## Share of Sn replaced by Mg as a handle on the density of Sn3PbO4 (I4mm)

Here's a search for the share of Sn replaced by Mg at which Sn3PbO4 (I4mm) has a density of 7.21 g/cm³ (tolerance 0.10 g/cm³). All runs are PBE+D3(BJ), done in VASP. The calculations can only be done at 0, 33.3, 66.7 and 100 %. Any answer has to come from that set.

The first setting tried is 66.7 %, which gives 5.29 g/cm³. That falls short of the target. To find the direction, the second run is at 33.3 %, giving 6.12 g/cm³. Still not there, though the change went the right way. The next run, at 0 %, gives 7.17 g/cm³. This one is inside the tolerance, which ends the search.